Reaching a target density in MgSc2O4 (R3m) by adjusting the pressure

For MgSc2O4 (R3m), the aim is a density of 3.40 g/cm³, within 0.01 g/cm³. The pressure is varied, and each setting is calculated with SevenNet-l3i5 in SevenNet 0.13.0. Calculations are available only at 0, 2.5, 5 and 10 GPa.

Starting at 0 GPa, the calculation returns 3.38 g/cm³.

The value so far is too low. It is known that pressure raises the density. The next run therefore uses 5 GPa, which gives 3.50 g/cm³.

With the target between the values at 0 GPa and 5 GPa, the search moves to 2.5 GPa. This run gives 3.44 g/cm³.

The search ends without a setting inside the tolerance. The target of 3.40 g/cm³ falls between the results for the adjacent settings 0 GPa and 2.5 GPa. The better of these is 0 GPa, which gives 3.38 g/cm³. Interpolating linearly between them gives roughly 0.8 GPa.